# Mg2Zn3CdO6 (Cm): shear modulus against share of Zn replaced by Cu

We seek the share of Zn replaced by Cu at which Mg2Zn3CdO6 (Cm) has a shear modulus of 32 GPa, to within 1 GPa. The shear modulus is calculated with MACE-MPA-0 using MACE 0.3.16. Consider only 0, 33.3, 66.7 and 100 %, since runs at any other setting are not possible here.

At 100 %, the calculation yields 23 GPa.

The first value is too low, and it was obtained at an end of the range. Only one direction is left. Setting 33.3 % gives 32 GPa.

Since this agrees with the target 32 GPa within the tolerance, the search stops here.